Here the task is to find which strain along [1-100] under uniaxial stress gives CuCl (wurtzite) a transverse strain of 0.4 %, within 0.1 %, and PBE calculations in VASP 6.6.1 do the work. Keep in mind, though, that runs are possible at -2, -1, +1 and +2 % and nowhere in between.

First we try +2 %. That gives -0.8 %. What we have so far is too low. Physics helps here: a crystal that is stretched in one direction usually shrinks across it. Following that, the next setting is -1 %, and it gives 0.4 %. This lands close enough to 0.4 %, so we are done after two runs.